We want to find the biaxial strain in the (010) plane at which the band gap of Ga2AsP (Cm) reaches 0.872 eV, within 0.030 eV. To answer this, we run HLE17 calculations in VASP 6.6.1. Before these calculations, the structures were relaxed with a different method, r2SCAN. For this question, results are available only for 0, +1, +2 and +3 %.

A first run at +1 % gives a value of 1.086 eV.

This is too high, and a single run does not tell us which way to go, so we make a second run at 0 %. It gives 1.286 eV.

By a linear estimate through the last two runs, the target lies near +2.1 %. The run at +2 %, the nearest available setting, gives 0.881 eV.

The result is within the tolerance of the target value, so no further runs are needed. In total the search took three runs.

Let us collect the runs from this section in one table, keeping the order in which they were done.

| strain (%) | band gap (eV) |
|---|---|
| 1 | 1.086 |
| 0 | 1.286 |
| 2 | 0.881 |